# A crystal with a target density of states near the Fermi level among crystals that contain lanthanum

I looked for a crystal among 16 crystals that contain lanthanum with a density of states near the Fermi level of 0.66 states/eV per atom within 0.03 states/eV per atom, calculating one candidate at a time with PBEsol in Quantum ESPRESSO. Below is the volume per atom of each candidate, taken from earlier calculations.

```
candidate,volume per atom (Å³)
La2TiAlSe6 (Fm-3m),23.2
KLaTa2O6 (P4/mmm),12.9
LaRh2B2C (I4/mmm),12.7
LaTiPb (P6_3/mmc),24.4
LaGa (Cmcm),26.5
LaSe (rock salt),27.3
La3Sc3Hg2C2 (P-4m2),22.1
La2CuIrSb4 (P-4m2),24.4
LaInN2 (P4/mmm),15.7
La3Al (P6_3/mmc),29.3
La2ZnPd (P4/mmm),24.4
LaGaPb (P6_3/mmc),26.7
LiLaGeP2 (Pmmm),18.8
LaCoAsO (P4/nmm),16.7
LaNi2As2 (P4/nmm),16.6
CaLaNi2S6 (Fm-3m),17.9
```

Earlier results for crystals that contain lanthanum point to a rule that holds for most of them: a larger volume per atom goes with a higher density of states near the Fermi level. The candidates were picked on that basis.

First candidate: La2ZnPd, giving 0.97 states/eV per atom.

Too high. I moved to a smaller volume per atom with CaLaNi2S6 (17.9 Å³), which gives 0.65 states/eV per atom.

This is the crystal in question. The search is finished after two runs.